The volume per atom of 11 crystals that contain iron is calculated one candidate at a time, with PBE in VASP, until one reaches 10.7 Å³ within 0.4 Å³.

The following table gives the known mean atomic mass of each candidate.

| candidate | structure | mean atomic mass (u) |
|---|---|---|
| Y6FeNi | Pmc2_1 | 81.00 |
| Sr2Ca2Fe4Ge3 | Cmcm | 63.33 |
| GaFe3 | P6_3/mmc | 59.31 |
| BaFe2P4 | Fddd | 53.27 |
| Fe3Ni7Pt2 | Pmmm | 80.71 |
| NdGa8Fe4 | I4/mmm | 71.18 |
| Tb2Fe17C2 | C2/m | 61.49 |
| FeRuSb4 | P2_12_12 | 107.33 |
| Fe2CoNiB4 | Pm | 34.07 |
| ErFe9Ge2 | I4_1/amd | 67.93 |
| ZrHf2Fe6Ni3 | R-3m | 79.95 |

For crystals that contain iron, earlier results link a higher mean atomic mass to a larger volume per atom in most cases. The choice follows this rule.

Starting with Y6FeNi gives a volume per atom of 26.0 Å³. Too high. Next is a crystal with a lower mean atomic mass: Fe2CoNiB4, at 34.07 u. It gives 7.9 Å³. The value lies below the target, so BaFe2P4 is chosen for its higher mean atomic mass, 53.27 u. It yields 17.5 Å³. The search ended without a match. From the results and the search rule, the wanted crystal should have a mean atomic mass between 34.07 u and 53.27 u, but no untried candidate falls in that range. The closest result was that of Fe2CoNiB4, at 7.9 Å³.